Which of 12 crystals that contain sodium has a minimum direct gap of 4.762 eV, within 0.100 eV? To answer this, PBE calculations are run in FLEUR MaX-R8.1 on one candidate after another. The crystal structures were not relaxed with the method used for the properties but, in a preceding step, with r2SCAN.

For all candidates the mean atomic mass is available in advance, as shown below.

<table>
<tr><th>candidate</th><th>structure</th><th>mean atomic mass (u)</th></tr>
<tr><td>KNaCl2</td><td>P4/mmm</td><td>33.25</td></tr>
<tr><td>NaBr</td><td>rock salt</td><td>51.45</td></tr>
<tr><td>NaLaSn2O6</td><td>Fm-3m</td><td>49.53</td></tr>
<tr><td>RbNaSe</td><td>half-Heusler</td><td>62.48</td></tr>
<tr><td>Rb3NaH4</td><td>Pmmm</td><td>35.43</td></tr>
<tr><td>NaSn2BiO6</td><td>P4mm</td><td>56.54</td></tr>
<tr><td>NaCl</td><td>rock salt</td><td>29.22</td></tr>
<tr><td>NaH</td><td>rock salt</td><td>12.00</td></tr>
<tr><td>Na4SeS</td><td>P4/mmm</td><td>33.83</td></tr>
<tr><td>NaLi3H4</td><td>Pmmm</td><td>5.98</td></tr>
<tr><td>NaLaZr2O6</td><td>Fm-3m</td><td>44.03</td></tr>
<tr><td>K3NaH4</td><td>Pmmm</td><td>18.04</td></tr>
</table>

For crystals that contain sodium, it is known from earlier results that the mean atomic mass and the minimum direct gap mostly move in opposite directions: those with a higher mean atomic mass tend to have a smaller minimum direct gap. This served as a guide in choosing.

Starting with RbNaSe, the calculated minimum direct gap is 1.955 eV. As this is below the target, the next candidate is NaCl, whose mean atomic mass of 29.22 u is lower. Its calculation yields 5.209 eV. The last two results define a straight line that reaches the target at a mean atomic mass of about 33.79 u. Of the candidates not yet calculated, Na4SeS (33.83 u) is closest, and its result is 2.281 eV. By a linear estimate from the last two runs, the target lies at a mean atomic mass of about 29.92 u. The calculation for the nearest remaining candidate, KNaCl2 with 33.25 u, gives 4.783 eV. Since this lies within the tolerance, the crystal in question is the one sought, and the search stops after four runs.